Among 13 crystals that contain platinum, the aim was a formation energy of -0.1666 eV/atom to within 0.0200 eV/atom. Each candidate was calculated in turn with optB88-vdW in VASP 6.6.1.

Each candidate's volume per atom, taken from earlier calculations, is given in the table.

```json
[
  {"candidate": "NiPtRu2", "structure": "P2/m", "volume per atom (Å³)": 13.7},
  {"candidate": "ZnPtSn2", "structure": "P-3m1", "volume per atom (Å³)": 21.9},
  {"candidate": "PdPtGe2", "structure": "Pmc2_1", "volume per atom (Å³)": 17.0},
  {"candidate": "MnNi6Pt", "structure": "P4/mmm", "volume per atom (Å³)": 11.7},
  {"candidate": "ZnPtGe2", "structure": "P-3m1", "volume per atom (Å³)": 18.8},
  {"candidate": "HgPt2Te3", "structure": "P-3m1", "volume per atom (Å³)": 25.7},
  {"candidate": "NiCu2Pt", "structure": "R3m", "volume per atom (Å³)": 12.9},
  {"candidate": "FeNiPt2", "structure": "Pmmm", "volume per atom (Å³)": 13.7},
  {"candidate": "CoCu2Pt", "structure": "R3m", "volume per atom (Å³)": 12.9},
  {"candidate": "NiPtSiGe", "structure": "Pm", "volume per atom (Å³)": 14.8},
  {"candidate": "Al3Pt2", "structure": "P-3m1", "volume per atom (Å³)": 16.3},
  {"candidate": "Ti2Co3Pt3", "structure": "R-3m", "volume per atom (Å³)": 13.7},
  {"candidate": "PdPt3Si3Ge", "structure": "Pm", "volume per atom (Å³)": 15.9}
]
```

Earlier results for crystals that contain platinum showed that those with a larger volume per atom mostly had a lower formation energy, and this guided the choice.

The first candidate was MnNi6Pt, with a formation energy of -0.0634 eV/atom. The value exceeded the target, so we moved to a larger volume per atom and took NiCu2Pt (12.9 Å³), which gave -0.0155 eV/atom. NiCu2Pt did not follow the rule of thumb, and its result moved away from the target. The volume per atom was clearly not all that mattered, and we kept going. To bring the value down, we picked NiPtSiGe, with a larger volume per atom of 14.8 Å³, and obtained -0.4382 eV/atom. Too low: the next choice was FeNiPt2, whose volume per atom was smaller at 13.7 Å³. The result was -0.1761 eV/atom. This was the crystal being looked for, and the search ended there.